This memo records a search for the strain along [001] under uniaxial stress at which Fe2NiRu (P4/mmm) has a maximum atomic spin moment of 2.444 μB, within 0.006 μB, using PBEsol in Quantum ESPRESSO 7.5. The accessible settings are limited to 0, +1, +2 and +3 %.

The first run, at 0 %, gives 2.322 μB. Result of the first run, made at an extreme setting: too low. This leaves settings on one side only. +2 % is run next and gives 2.399 μB. From a straight line through the two latest results, the target falls at roughly +3.2 %. The closest available setting is +3 %. It yields 2.444 μB. This satisfies the tolerance, so no further runs are needed. Total: three runs.